### C (diamond): the ionisation energy as a function of the thickness of a hydrogen-capped film with (111) faces

For C (diamond), the ionisation energy is to be brought to 3.456 eV, within 0.030 eV, by varying the thickness of a hydrogen-capped film with (111) faces. Calculations with PBEsol in GPAW supply the values. The accessible settings are limited to 4.1, 8.2, 12.3 and 16.4 Å.

Starting at 8.2 Å, the calculation returns 3.660 eV. A second point is needed, as the first is too high and says nothing about the trend. At 4.1 Å the value is 4.075 eV. The result went the wrong way, so the next setting, 12.3 Å, lies on the other side. It gives 3.513 eV. The target has not yet been reached in this direction, so 16.4 Å, further along, is tried next and gives 3.441 eV. This meets the tolerance. The search is complete.